Here we search for the share of Ga replaced by Ni that gives Ga2O3 (C2/m) a lattice parameter c of 5.8104 Å, with a tolerance of 0.0020 Å, by running HISS calculations in the unnamed code. Runs are available at 0, 8.33, 12.5 and 25 % and at no other settings.

The first run, at 12.5 %, gives 5.7851 Å. That is too low. With one run we cannot yet tell which way to go, so we try 0 % next and get 5.7720 Å. Since the value moved away from the target, we switch direction and run at 25 %, which gives 5.8109 Å. We are now close enough to the target of 5.8104 Å, and the search is complete after three runs. Exactly 5.8104 Å would come at roughly 24.76 %, as interpolation between the runs shows.